At which biaxial strain in the (001) plane does Hf2Br3Cl3 (Cm) attain a density of 5.386 g/cm³, within a tolerance of 0.020 g/cm³? Calculations with PBE+D3(BJ) in VASP are used to answer this. Runs can be carried out at -2, -1, 0, +1 and +2 % only.

At 0 %, the starting point, the calculation returns 5.564 g/cm³.

With the value too high, the relation that stretching a crystal usually lowers its density determines the side on which to continue. The run at +1 % returns 5.481 g/cm³.

A straight line through the last two runs reaches the target at about +2.1 %. The nearest available setting is +2 %, which gives 5.400 g/cm³.

The result matches the target within the tolerance, and the workflow stops after three runs.